The question is which of 8 crystals of space group P4/mmm that contain molybdenum reaches a density of states near the Fermi level of 0.670 states/eV per atom, with a tolerance of 0.010 states/eV per atom. Candidates are calculated individually with r2SCAN in VASP.

The table lists the mean nearest-neighbour distance of each candidate, taken from earlier calculations.

| candidate | mean nearest-neighbour distance (Å) |
|---|---|
| Ta5Mo3 | 2.769 |
| ReMo3 | 2.718 |
| VMoC2 | 2.129 |
| TaMoC2 | 2.204 |
| ZrMoN2 | 2.227 |
| NbMoC2 | 2.211 |
| CuMo | 2.575 |
| TaAlW4Mo2 | 2.743 |

Among crystals of space group P4/mmm that contain molybdenum, a larger mean nearest-neighbour distance has mostly gone with a higher density of states near the Fermi level in earlier results. The choice of candidates follows this trend.

ReMo3 is calculated first and gives 0.798 states/eV per atom.

The value exceeds the target, so the search moves to a smaller mean nearest-neighbour distance. CuMo, at 2.575 Å, gives 0.674 states/eV per atom.

This crystal meets the target, which ends the search.